**Searching crystals that contain aluminium for one with the wanted elastic constant C33**

Among 10 crystals that contain aluminium, the aim was to find one whose elastic constant C33 is 74 GPa, give or take 10 GPa. Each candidate was calculated in turn with SevenNet-0, using SevenNet.

Here are the mean nearest-neighbour distances of the candidates, as known from previous calculations:

```
candidate,mean nearest-neighbour distance (Å)
Al4SbAs2P (P3m1),2.465
ScAlO3 (R3),1.946
Al2CuIrRu2 (P4/mmm),2.590
AlFeBi2O6 (R3),2.015
Al2In3As4P (R3m),2.545
Al2Cu2Au3Sn2 (P3m1),2.684
AlGaB2N4 (P3m1),1.654
Sc3AlO6 (R3),1.993
LaAlO3 (R-3c),2.036
AlCo3Cu4 (P3m1),2.505
```

Earlier results for crystals that contain aluminium show that those with a larger mean nearest-neighbour distance mostly have a lower elastic constant C33, and I used that to guide the choice.

The search began with Al2CuIrRu2, giving 229 GPa. With the result too high, I turned to Al2Cu2Au3Sn2, which has a larger mean nearest-neighbour distance (2.684 Å), and obtained 76 GPa. So this is the crystal in question, and the search ended after two runs.